Screening crystals of space group C2/m for a chosen band gap

To find the crystal among 11 crystals of space group C2/m whose band gap is 3.3 eV, within 0.1 eV, the candidates were calculated one by one with GPAW at the PBE0@PBE level. Before these calculations, the structures of the crystals had been relaxed with a different method, PBE. Each candidate is listed below together with its mean atomic mass, which was known in advance.

```
candidate   mean atomic mass (u)
Li3AlGa2O6                    24
NaAuO2                        63
Pb2SO5                        66
LiPS3                         27
Ba2SO5                        48
Na3Li2Cl5                     26
LiAg3Br4                      81
LaY5Nb2O14                    45
LuAlSe3                       88
SiSn3O8                       43
YTaO4                         56
```

Since earlier results for crystals of space group C2/m show that a higher mean atomic mass generally comes with a smaller band gap, this was used as a guide in the search.

The first candidate is LaY5Nb2O14, whose band gap comes out as 5.6 eV. As this is too high, a crystal with a higher mean atomic mass was needed, so LiAg3Br4 (mean atomic mass of 81 u) came next and gave 3.3 eV. That is within the tolerance, which identifies this crystal as the one being searched for.